Which of 11 crystals that contain calcium has a Debye temperature of 224.3 K, within 20.0 K? The Debye temperature is calculated with r2SCAN in VASP, one candidate at a time.

Below are the candidates with their mean nearest-neighbour distance, taken from earlier calculations.

| candidate | structure | mean nearest-neighbour distance (Å) |
|---|---|---|
| CaTeO4 | I4_1/a | 1.93 |
| BaCaHf2O6 | Pmm2 | 2.17 |
| Ca4P2O | I4/mmm | 2.53 |
| Ca6SiGeN2 | Fm-3m | 2.60 |
| CaAs2O6 | P-31m | 1.90 |
| Ca2CuO3 | Immm | 2.05 |
| Ca2InAgSe4 | I-42m | 2.68 |
| CaS | rock salt | 2.85 |
| KCaF3 | cubic perovskite | 2.39 |
| CaIn3 | Cu3Au type | 3.32 |
| CaNb2O6 | Fm-3m | 2.08 |

Earlier work on crystals that contain calcium links mean nearest-neighbour distance to Debye temperature. A larger mean nearest-neighbour distance mostly comes with a lower Debye temperature. The choice of candidates follows this.

The first candidate is CaNb2O6. Its Debye temperature comes out at 677.4 K. Since the result is too high, the next choice is CaS, with a larger mean nearest-neighbour distance of 2.85 Å. The calculation gives 475.8 K. Too high. Next comes CaIn3, whose mean nearest-neighbour distance is larger at 3.32 Å. Its result is 217.4 K. This crystal is the one we were looking for. The search ends after three runs.